It is asked which of 9 crystals with the fluorite structure has a density of 7.68 g/cm³, within 0.20 g/cm³. The density is calculated with PET-OMat-S in UPET 0.3.1 for one candidate at a time. The candidates are listed below together with their mean atomic mass, which is already known.

```json
[
  {"candidate": "TiBr2", "mean atomic mass (u)": 69.22},
  {"candidate": "MoO2", "mean atomic mass (u)": 42.65},
  {"candidate": "NiCu2", "mean atomic mass (u)": 61.93},
  {"candidate": "WSi2", "mean atomic mass (u)": 80.00},
  {"candidate": "IrMo2", "mean atomic mass (u)": 128.04},
  {"candidate": "TiCl2", "mean atomic mass (u)": 39.59},
  {"candidate": "NbAl2", "mean atomic mass (u)": 48.96},
  {"candidate": "TiO2", "mean atomic mass (u)": 26.62},
  {"candidate": "TiF2", "mean atomic mass (u)": 28.62}
]
```

In earlier results for crystals with the fluorite structure, the density mostly rises with the mean atomic mass, a higher mean atomic mass going with a higher density. This trend guides the selection.

The calculation is first performed for TiCl2, yielding a density of 3.21 g/cm³.

The value is too low. The next candidate is therefore WSi2, whose mean atomic mass is higher, at 80.00 u, and for which 7.76 g/cm³ is obtained.

With 7.76 g/cm³, WSi2 meets the target of 7.68 g/cm³, after two runs.